Goal: find the strain along [100] under uniaxial stress that gives Si3GeSnC3 (Pmm2) a uniaxial stress of 7.17 GPa, to within 0.80 GPa. Each run is a PBE calculation in VASP. The search is limited to -3, -1.5, +1.5 and +3 %. Runs at other settings are not possible.

We start at +1.5 %. The result is 3.63 GPa. So far the result is too low. We know that more stretching needs more tensile stress. This points to +3 %, which gives 7.31 GPa.

This lies within the tolerance of the target. The search took two runs. Exactly 7.17 GPa would need about +2.94 %, by interpolation between runs.